Using PET-OMat-S in UPET, runs at several settings of strain along [0001] under uniaxial stress are made until the mean nearest-neighbour distance of NiTe (NiAs type) lies within 0.0020 Å of 2.6423 Å. Runs can be done only at -3, -2, -1 and 0 %.

Starting at 0 %, the result is 2.6550 Å. So far the result is too high, and stretching a crystal usually moves its atoms apart. This points to -2 % as the next setting. It gives 2.6297 Å. From the last two runs, a linear estimate gives about -1.0 %. Of the settings available, -1 % is nearest: 2.6431 Å. That result is close enough to the target of 2.6423 Å, and the search stops after three runs.